Target mean nearest-neighbour distance for ScInN2 (P-4m2): search over biaxial strain in the (001) plane

The biaxial strain in the (001) plane is sought at which ScInN2 (P-4m2) has a mean nearest-neighbour distance of 2.105 Å, to within 0.001 Å. The mean nearest-neighbour distance is calculated with PBEsol using Quantum ESPRESSO. Runs can be performed at -1, -0.5, 0, +0.5 and +1 %, and at no other setting.

Starting at 0 %, the calculation returns 2.107 Å. It is known that stretching a crystal usually moves its atoms apart. As the value was too high, the search moved to −0.5 %, and the result was 2.105 Å. This meets the target: at −0.5 %, the value is 2.105 Å, found after two runs.